## Among crystals of space group C2/m, a crystal with a given electronic permittivity

To find which of 11 crystals of space group C2/m reaches an electronic permittivity of 3.01 within 0.20, calculations with r2SCAN in the unnamed code are made candidate by candidate.

Listed below is the band gap of each candidate, taken from earlier calculations.

```
candidate   band gap (eV)
Ca2MgHg3O6          2.681
Sc2O3               4.365
Na2CO3              4.837
TaGaO4              4.710
InAlN2              1.981
Si3GeO8             4.901
BaSnP2O8            4.800
Al2Ga2SiO8          4.438
Y2ScAg3O6           2.739
ThCN                1.655
Lu2Si2O7            5.312
```

Earlier results for crystals of space group C2/m show that those with a larger band gap mostly have a lower electronic permittivity, which guides the choice among these candidates.

The first candidate is InAlN2, and its electronic permittivity comes out as 6.59. Too high a result calls for a larger band gap, and Lu2Si2O7, with 5.312 eV, gives 3.10. The crystal thus meets the target within the tolerance, and the search ended.